**Picking one of the crystals of space group Cc that contain tellurium by its density**

Among 13 crystals of space group Cc that contain tellurium, we want one whose density is 4.669 g/cm³, within 0.100 g/cm³. The density comes from PBEsol calculations in VASP 6.6.1, one crystal at a time.

The mean atomic mass of each candidate is already known. It is listed below.

| candidate | mean atomic mass (u) |
|---|---|
| Ag2GeTe3 | 111.9 |
| Al2Te3 | 87.4 |
| BiSbTe3 | 142.7 |
| GaAuTeSe | 118.3 |
| AlGaTeSeS | 67.1 |
| Ag2SiTe3 | 104.4 |
| BaTeSe | 114.6 |
| Ag2PbTe3 | 134.3 |
| MgCd3Te4 | 109.0 |
| Li2HgSiTeSe3 | 75.9 |
| Cd4Te3Se | 113.9 |
| Ag2SnTe3 | 119.5 |
| MgZnTeSe | 74.1 |

Among crystals of space group Cc that contain tellurium, the density is mostly higher where the mean atomic mass is higher. This is known from earlier results. We choose candidates with it in mind. The first candidate is Cd4Te3Se. The calculation gives 5.792 g/cm³. The value is above the target. So the next crystal should have a lower mean atomic mass. Al2Te3 has 87.4 u, and it gives 4.641 g/cm³. The search ends here, after two runs. This is the crystal we looked for.